Reaching a chosen mean nearest-neighbour distance in Mg2Pt (I4/mcm) by adjusting thickness of a film with (101) faces

At which thickness of a film with (101) faces does the mean nearest-neighbour distance of Mg2Pt (I4/mcm) reach 2.636 Å, within 0.003 Å? To answer this, calculations with r2SCAN+SOC in the unnamed plane-wave code are run at several settings. In answering it, we can draw only on calculations at 6.3, 10.5, 14.7 and 18.9 Å, the settings at which runs are possible.

We begin at 14.7 Å, where the calculation yields 2.654 Å. The result is too high, but a single run leaves the direction open. A second calculation at 18.9 Å gives 2.666 Å.

That step was in the wrong direction, and a run on the other side, at 10.5 Å, yields 2.636 Å. This meets the target of 2.636 Å within the tolerance, and so the search is finished.